Target: a volume per atom of 39.832 Å³, within 0.800 Å³, among 12 crystals of space group Fm-3m. Calculations are PBEsol in the unnamed code, one candidate per run. The table below gives the mean atomic mass of each candidate, which I already had.

| candidate | mean atomic mass (u) |
|---|---|
| LaNbPb2O6 | 74 |
| Rb2SeBr6 | 81 |
| Y2TiCoO6 | 38 |
| YNbCd2O6 | 50 |
| Cs2InBiBr6 | 107 |
| Sr2HfSiO6 | 48 |
| Hf2Ga6C | 87 |
| Al7Pt | 48 |
| Sr2ZrGeO6 | 44 |
| Rb2OsBr6 | 93 |
| Sr2NbGaO6 | 43 |
| BaZr3 | 103 |

Among crystals of space group Fm-3m, a higher mean atomic mass has mostly gone with a larger volume per atom in earlier results, so I let that guide the choice.

For Rb2OsBr6, the first candidate, the result is 30.649 Å³.

To bring the value up I chose Cs2InBiBr6, whose mean atomic mass of 107 u is higher. Its result is 39.560 Å³.

That matches 39.832 Å³ within tolerance, so I have my crystal.